The question is which of 9 crystals that contain selenium has a minimum direct gap of 2.6 eV, within 0.1 eV. The minimum direct gap is calculated for one candidate at a time with PBE+rVV10L in VASP. All calculations start from structures previously relaxed with PBE.

The following table gives the mean atomic mass of each candidate, which is already known.

| candidate | structure | mean atomic mass (u) |
|---|---|---|
| NaLuSeS | I4_1md | 77.2 |
| SnPb4Te2Se3 | R3m | 144.0 |
| Zn6SeS5 | P3m1 | 52.6 |
| Hg4GeSnSe8 | C2 | 116.1 |
| K2Ge2Se5 | P2_1/m | 68.7 |
| Nb2Pd3Se8 | Pbam | 87.4 |
| Cd2SeS | P-4m2 | 84.0 |
| Cd6SeS5 | P3m1 | 76.1 |
| Mg6SeS5 | P3m1 | 32.1 |

For crystals that contain selenium, earlier results point to a link: a higher mean atomic mass usually comes with a smaller minimum direct gap. The search uses this as a guide.

1. The first candidate is Hg4GeSnSe8, with a minimum direct gap of 0.3 eV.
2. The value lies below the target, so the search turns to a lower mean atomic mass and takes Mg6SeS5, at 32.1 u. This gives 2.6 eV.

This crystal is the one the search was looking for, found after two runs.